Among 10 crystals of space group P-3m1, the aim was to find one whose transverse speed of sound is 3.21 km/s, give or take 0.09 km/s. Each candidate was calculated in turn with SevenNet-l3i5, using SevenNet 0.13.0. The candidates' volumes per atom, from calculations done earlier, are set out in this table:

```
candidate   volume per atom (Å³)
Ga3Te2S                     23.9
Ti7CrN8                      9.6
Sc2GaInO6                   12.6
La2YAl3O9                   10.8
Al3Te2S                     21.8
MnNiP2                      12.5
Co2IrSi6                    13.6
Ba3Ti2NbO9                  13.6
Hf2TaC2N                    11.8
In3Te2S                     28.0
```

Past results for crystals of space group P-3m1 show the volume per atom and transverse speed of sound moving in opposite directions for the most part, with a larger volume per atom generally meaning a lower transverse speed of sound. That shaped the order of the search.

The search began with Ti7CrN8, giving 5.12 km/s.

With the result too high, I turned to Al3Te2S, which has a larger volume per atom (21.8 Å³), and obtained 2.53 km/s.

Since the result is below the target, I picked Co2IrSi6, whose volume per atom is smaller, at 13.6 Å³. It came out at 1.73 km/s.

With Co2IrSi6 the search went backwards, despite the rule of thumb, so the volume per atom evidently isn't everything. With the result too low, I turned to La2YAl3O9, which has a smaller volume per atom (10.8 Å³), and obtained 4.00 km/s.

Fitting a straight line to the last two results gives a volume per atom of 11.8 Å³ or so for the target. Among the rest, Hf2TaC2N is closest at 11.8 Å³, and its value came to 3.21 km/s.

This crystal fits the target, so no further candidates needed checking.